## Ti2PBr (P-6m2): steering its Fermi velocity with the biaxial strain in the (0001) plane

We look for the biaxial strain in the (0001) plane that gives Ti2PBr (P-6m2) a Fermi velocity of 2.01 ×10⁵ m/s, within 0.02 ×10⁵ m/s, using PBE calculations in CP2K 2026.2. The available runs cover -1, 0, +1 and +2 % and nothing in between.

The first run, at 0 %, gives 2.18 ×10⁵ m/s. The result lies above the target, and one run cannot tell whether to raise or lower the setting. A second run at -1 % probes this and gives 2.33 ×10⁵ m/s.

Treating the change between the last two runs as linear, we expect the target near +1.1 %. The run at +1 %, the nearest available, gives 2.05 ×10⁵ m/s. The value moved toward the target without reaching it. Going further on, to +2 %, gives 1.95 ×10⁵ m/s. The result for +1 % and the result for +2 % lie on either side of 2.01 ×10⁵ m/s, and these two settings are neighbours, so nothing in between is available. Neither value is within the tolerance. The closest is 2.05 ×10⁵ m/s, obtained with +1 %, and a straight line between the two results reaches the target at about +1.4 %.